At which biaxial strain in the (001) plane does the minimum direct gap of GeO2 (Pccn) reach 2.474 eV, within 0.030 eV? You answer this with PBEsol calculations in GPAW. You can run the calculation only at 0, +1.5, +3 and +4.5 %.

The search begins at +3 %, which gives 2.671 eV. Too high, and with only one point you cannot tell the direction. The next run, at +4.5 %, gives 2.473 eV. The value is within the tolerance, and the search ends after two runs.